The question is at which pressure the lattice parameter a of Si2Ge (Imm2) reaches 3.8914 Å, within 0.0010 Å. I answered it with PBEsol calculations in GPAW. Runs are limited to 0, 0.5, 1 and 2 GPa, and no other settings are available.

Starting at 0 GPa, the result is 3.9067 Å.

The value so far is too high. Since pressure usually shortens the lattice parameters, the next setting to try is 1 GPa, which gave 3.8921 Å.

Good enough, as it's inside the tolerance, and the search ends there.